# Tuning the mean nearest-neighbour distance of W2Si3Ge (Pm) through the strain along [001] under uniaxial stress

Our question concerns W2Si3Ge (Pm): what strain along [001] under uniaxial stress brings its mean nearest-neighbour distance to 2.538 Å, give or take 0.003 Å? To find out, we run r2SCAN calculations in VASP 6.6.1. The calculations in this exercise can only be run at the following settings: -3, -1.5, 0, +1.5 and +3 %.

At 0 %, where we start, the calculation gives 2.592 Å. Our current result is too high, and we know that stretching a crystal usually moves its atoms apart. This tells us which side of the range to search, and the next run, with -1.5 %, gives 2.572 Å.

The linear estimate based on the last two runs is about -4.1 %. Since -3 % is the nearest setting we have, we run there and find 2.540 Å. Since the value now falls within the tolerance, no further runs are needed, and the search finishes after three runs.